Strain along [11-20] under uniaxial stress as a control on the mean nearest-neighbour distance of WMoS4 (R3m)

We search for the strain along [11-20] under uniaxial stress that brings the mean nearest-neighbour distance of WMoS4 (R3m) to 2.3944 Å within 0.0004 Å, using PBE+D3(BJ) in VASP. Runs are available at 0, +1, +2 and +3 % and at no other setting.

At 0 %, the first calculation yields 2.4030 Å. The opening run at the edge of the range returns a value above the target. That leaves settings on one side only, and +1 % comes next, with a result of 2.4003 Å.

A straight line through the two latest points meets the target near +3.2 %. At +3 %, the closest available setting, we obtain 2.3945 Å. This is within the tolerance, so the search ends.